## Progress report: searching crystals that contain gallium for a chosen minimum direct gap

Which of the 12 crystals that contain gallium reaches a minimum direct gap of 1.12 eV, within 0.07 eV? We answer this by calculating candidates one at a time with HSE06 in VASP. The crystal structures were relaxed beforehand with r2SCAN, a different method from the one used for these values.

Below is the mean atomic mass of each candidate, which is available before any of the new calculations.

```
candidate	mean atomic mass (u)
Ga2AsP (R3m)	61
AlGa2InAs4 (Amm2)	73
Al3Ga3Sb5As (P3m1)	81
Sc5GaN6 (C2/m)	32
GaInBP3 (Imm2)	48
Sc3Al2GaN6 (Amm2)	29
AlGaIn2N4 (Pm)	48
NbGaPt (half-Heusler)	119
Ga2Te3 (Imm2)	104
ScAl2GaN4 (P2/m)	28
ScGaIn4N6 (Cm)	55
TiGaAu (half-Heusler)	105
```

We let earlier results guide the search. For crystals that contain gallium, those with a higher mean atomic mass have mostly shown a smaller minimum direct gap.

We started with Ga2AsP, which gives 1.89 eV. That is too high, so the next candidate should have a higher mean atomic mass. We chose Ga2Te3, whose mean atomic mass is 104 u, and it gives 1.15 eV. This crystal is the one we were looking for, so the search stops here.